Matching a target density within crystals of space group I4/mmm

Which of 9 crystals of space group I4/mmm reaches a density of 7.0 g/cm³, within 0.2 g/cm³? PBE calculations in CP2K test one candidate at a time. Already known for all candidates is the mean atomic mass:

| candidate | mean atomic mass (u) |
|---|---|
| LaScSi | 70.7 |
| Sc3In2N5 | 43.5 |
| YNi2Ge2 | 70.3 |
| Al2Pt | 83.0 |
| ZnRe2 | 145.9 |
| TaGa3 | 97.5 |
| ZrHf2CN2 | 81.4 |
| AlFe2W | 80.6 |
| Zr3CN2 | 52.3 |

For crystals of space group I4/mmm, earlier results suggest that the density is mostly higher where the mean atomic mass is higher, so the choice follows the mean atomic mass.

Starting with ZrHf2CN2, the calculated density is 11.2 g/cm³. To come down, the next choice is Sc3In2N5, whose mean atomic mass of 43.5 u is lower. It gives 5.9 g/cm³. Linear estimate: a mean atomic mass of about 51.4 u. Nearest remaining candidate Zr3CN2 (52.3 u), result 7.0 g/cm³. This is the crystal that was wanted, and the search ends.